**Finding the strain along [001] under uniaxial stress that sets the band gap of AgC2N3 (Cmcm)**

Question: at which strain along [001] under uniaxial stress does the band gap of AgC2N3 (Cmcm) reach 3.313 eV, within 0.009 eV? We answer this with LAK calculations in VASP. Structure relaxation was done separately, with r2SCAN. Runs can be done at -1, 0, +1 and +2 % and nowhere else. Any answer has to come from one of these settings.

At 0 %, the first calculation gives 3.429 eV. We are above the target. With one point the direction is unclear, so the next run is at +1 %. It yields 3.369 eV. A straight line through the last two runs reaches the target at about +1.9 %. The nearest available setting is +2 %, which gives 3.312 eV. The result falls within the tolerance. The search is done, with three runs in total.

All runs from this page are collected here. They appear in the order they were made.

```
strain (%)  band gap (eV)
0                   3.429
1                   3.369
2                   3.312
```